Finding the pressure that gives Sc (hcp) a desired volume per atom

We want to find the pressure at which Sc (hcp) has a volume per atom of 23.4 Å³, to within 0.1 Å³, using MACE-MPA-0 calculations in MACE. Calculations are available only at the following settings: 0, 1.5, 3 and 6 GPa.

We begin at 0 GPa and obtain 24.3 Å³. With the result too high, we can rely on a simple physical fact: pressure lowers the volume per atom. The setting that this suggests next is 3 GPa, and it gives 22.8 Å³. Drawing a straight line through the two most recent results, the target lies at roughly 1.8 GPa. At the nearest setting, 1.5 GPa, the result is 23.4 Å³. Since this agrees with 23.4 Å³ within the tolerance, the search is complete after three runs.